The aim is to find the biaxial strain in the (100) plane at which SiSe2 (Ibam) has a mean nearest-neighbour distance of 2.2844 Å, to within 0.0006 Å. The runs use LDA in CP2K. Keep in mind that runs are restricted to -1.5, -0.75, 0, +0.75 and +1.5 %.

A first run at 0 % comes out at 2.2787 Å. So far the result is too low. We know that stretching a crystal usually moves its atoms apart. That points to +0.75 %, which gives 2.2816 Å. Drawing a straight line through the last two results gives roughly +1.47 %. The nearest setting we can use is +1.5 %, and it gives 2.2847 Å. Good enough. The search is finished.